# Search over biaxial strain in the (0001) plane for a target density of MoS2 (P6_3/mmc)

For MoS2 (P6_3/mmc), the biaxial strain in the (0001) plane is sought at which the density equals 4.84 g/cm³ to within 0.01 g/cm³. The runs were made in VASP 6.6.1 with PBE+D3(BJ). The choice of setting is confined to 0, +1.2, +2.4 and +3.6 %, as runs cannot be performed anywhere else.

A first run was made at +2.4 %, giving 4.93 g/cm³. The value obtained so far is too high. Since stretching a crystal usually lowers its density, the next run is made with +3.6 %, which gives 4.84 g/cm³. The result lies within the tolerance of the target, and no further runs are made. In total, two runs were required.